# Finding the biaxial strain in the (001) plane that gives La2Sb (I4/mmm) a chosen density

We ask at which biaxial strain in the (001) plane the density of La2Sb (I4/mmm) reaches 6.70 g/cm³ within 0.02 g/cm³, and answer this with PBEsol calculations in SIESTA 5.4.2. We compute this quantity only at 0, +1.2, +2.4 and +3.6 %.

We start at 0 % and obtain 6.93 g/cm³. The value so far is too high. Since stretching a crystal usually lowers its density, the next run uses +2.4 %, which gives 6.71 g/cm³. With this value inside the tolerance around the target of 6.70 g/cm³, the search concludes.